### ZrTa4W3C8 (R3m): finding the biaxial strain in the (0001) plane that gives the wanted volume per atom

At which biaxial strain in the (0001) plane does the volume per atom of ZrTa4W3C8 (R3m) come to 10.78 Å³, within 0.01 Å³? We run PET-MAD-S 1.6 calculations in UPET to find out. We restrict the search to -2.4, -1.6, -0.8 and 0 %, since the setup allows runs at these settings only.

The first result is 11.05 Å³, at 0 %. The current value is too high, and stretching a crystal usually gives it more volume. The next run therefore uses −0.8 % and returns 10.95 Å³. By a linear estimate, the target lies at about −2.16 %. The run at −2.4 %, the nearest available setting, gives 10.78 Å³. That meets the tolerance, and the search for 10.78 Å³ ends here.